At which biaxial strain in the (10-10) plane would the in-plane stress of Si3Ge2Sn (P3m1) come to 2.9 GPa, within 0.3 GPa? We answered this with PBE runs in SIESTA 5.4.2. Only the settings -2.4, -1.2, +1.2 and +2.4 % were accessible to the calculations.

A first run at −1.2 % gave −1.7 GPa.

So far the value had been too low. As more stretching needs more tensile stress, the search continued at +2.4 %, where the result was 3.0 GPa. It was within the tolerance, so the search stopped there.